Finding the share of Al replaced by Ga at which Al2AsP (P-4m2) reaches a chosen volume per atom

Calculations with GFN1-xTB in tblite 0.8.0 are used to find out which share of Al replaced by Ga brings the volume per atom of Al2AsP (P-4m2) to 22.7 Å³, to within 0.1 Å³. No settings other than 0, 25, 50, 75 and 100 % can be used in the calculations.

Starting at 100 %, the calculated value is 23.2 Å³. Since the first result was too high and it came from the setting at the very end of the range, the search had to move in the only direction left. This led to 50 %, which gave 22.2 Å³. From the last two runs, a straight line would reach the target near 75 %. Since the nearest available setting is 75 %, the next run uses it and gives 22.7 Å³. The result is within the tolerance, so the search is complete after three runs.